Out of 10 crystals of space group C2, the goal is one with a formation energy of -2.90 eV/atom, within 0.10 eV/atom. Candidates are calculated one after another with MACE-MPA-0 in MACE 0.3.16.

Here are the candidates with their mean atomic mass, which is known beforehand.

| candidate | mean atomic mass (u) |
|---|---|
| YSc4GaN6 | 35.2 |
| Li2PdO2 | 30.5 |
| Fe6CoNiB8 | 33.7 |
| Y2Sc2GaInN6 | 44.7 |
| ZrCoSi2Ge2 | 58.6 |
| Si2GeCO8 | 22.4 |
| Zr2SiGeO8 | 34.3 |
| SiO2 | 20.0 |
| W3Si5Ge | 85.0 |
| ZnGe2SnO7 | 40.1 |

Earlier results for crystals of space group C2 show that those with a higher mean atomic mass mostly have a higher formation energy. That is a useful guide when choosing the next candidate.

1. The first candidate is Fe6CoNiB8, and its formation energy comes out at -0.34 eV/atom.
2. We are above the target, so I chose SiO2, which has a lower mean atomic mass (20.0 u). The calculation gives -2.94 eV/atom.

So this crystal is the one, found after two runs.